Here the candidates are 10 films with (010) faces that contain sulfur, and the target is an ionisation energy of 4.958 eV within 0.050 eV. We compute it with r2SCAN in VASP for one crystal at a time. Before starting, it helps to collect what earlier calculations tell us about the band gap of each candidate:

```
candidate       crystal structure    film  band gap (eV)
In3BiS6(010)               P2_1/m   5.8 Å           0.90
SrSO3(010)                 P2_1/m  10.5 Å           4.54
BaTiAg2S4(010)               I222   3.5 Å           1.94
KCSN(010)                    Pbcm   9.9 Å           4.74
InBiS2(010)                P2_1/m  11.1 Å           0.68
PbSO3(010)                 P2_1/m   5.4 Å           3.79
SnPb4S5(010)                 Immm  11.6 Å           1.48
Cu2SiSeS2(010)               Imm2   5.5 Å           0.85
Cd5Se2S3(010)                  Cm   8.4 Å           1.95
PbSnS2(010)                  Amm2   4.1 Å           1.72
```

In earlier work on films with (010) faces that contain sulfur, crystals with a larger band gap mostly had a higher ionisation energy. We rely on this trend, within films with (010) faces that contain sulfur, to pick the next candidate. Starting with SnPb4S5(010), we find an ionisation energy of 4.408 eV. With the value too low, the next choice is BaTiAg2S4(010), which has a larger band gap of 1.94 eV and gives 5.940 eV. From the last two results, a linear estimate gives a band gap of about 1.65 eV. Among the crystals not yet calculated, PbSnS2(010) is closest with 1.72 eV. Its result is 5.271 eV. So the search finds nothing. Taken together, the results and the search rule say the band gap of the wanted crystal should lie between 1.48 eV and 1.72 eV. When we check the candidates still left, none lies in that range. For the record, the best result was 5.271 eV, for PbSnS2(010).